## Search over biaxial strain in the (110) plane for a chosen in-plane stress of ZrHfO4 (P-4m2)

This search looks for the biaxial strain in the (110) plane at which the in-plane stress of ZrHfO4 (P-4m2) hits 6.20 GPa to within 0.70 GPa, using PBEsol as implemented in SIESTA. Calculations can be done at -1.6, -0.8, +0.8 and +1.6 %, and at no other setting.

The first run, at -1.6 %, gives -7.75 GPa. The value so far is too low. Since more stretching needs more tensile stress, the next setting to try is +0.8 %, which gives 3.38 GPa. Drawing a straight line through the last two points puts the target near +1.41 %. So we go to +1.6 %, which gives 6.32 GPa. That meets the target of 6.20 GPa within the tolerance, so no further runs are needed.